### Target band gap search in crystals that contain cadmium

This search goes through 13 crystals that contain cadmium, calculating the band gap of each in turn with HSE06@PBE in GPAW, until one reaches 1.482 eV within 0.050 eV. Relaxation of the structures had been done with r2SCAN ahead of these runs.

The table below lists the mean atomic mass of each candidate, which is already known.

| candidate | mean atomic mass (u) |
|---|---|
| MgCd2Te2Se (P3m1) | 97.22 |
| MgCdSnO3 (Pmm2) | 50.57 |
| ZnCd3Se4 (P2_1) | 89.81 |
| Mg2ZnCd2O5 (Cm) | 41.88 |
| MgZnCdO3 (Cmc2_1) | 41.68 |
| Zn4Cd4Te5Se3 (Pm) | 99.13 |
| ZnBeCdHgS4 (Cm) | 64.45 |
| KCdF3 (cubic perovskite) | 41.70 |
| Cd3SeS2 (Imm2) | 80.05 |
| Mg2Cd2Te2SeS (Pmm2) | 79.96 |
| Zn2Cd2TeSe3 (Cm) | 90.01 |
| MgCdS2 (R-3m) | 50.21 |
| Cd2Bi2S4IBr (Cm) | 97.78 |

Guiding the choice is a trend from earlier results for crystals that contain cadmium: those with a higher mean atomic mass mostly have a smaller band gap.

With Mg2Cd2Te2SeS as the starting point, the result is 1.839 eV. With the value too high, ZnCd3Se4 is tried next for its higher mean atomic mass of 89.81 u. Result: 1.541 eV. Drawing a straight line through the last two points suggests a mean atomic mass of roughly 91.76 u, so Zn2Cd2TeSe3 (90.01 u) is next. It gives 1.095 eV. Between 89.81 u and 90.01 u is where the mean atomic mass of the wanted crystal should lie, judging by the results so far and the rule used for the search. No untried candidate lies in that range, so the search ends without a result. The closest value, 1.541 eV, belongs to ZnCd3Se4.